Calculations with PBEsol, run in the unnamed plane-wave code, are used here to find the share of Sb replaced by P that brings the lattice parameter c of Al5In2Sb6As (Cm) to 9.86 Å within 0.05 Å. Not every setting is open to calculation. Runs can be carried out at 0, 33.3, 50, 83.3 and 100 % only.

A first calculation is made at 100 %. It returns 9.71 Å.

A shortfall at the very edge of the range tells us where not to look. The search therefore continues on the one remaining side with 83.3 %, which returns 9.89 Å.

That meets the target within the tolerance, so no further runs are needed.

For exactly 9.86 Å, interpolation between the runs gives a setting of about 86.1 %.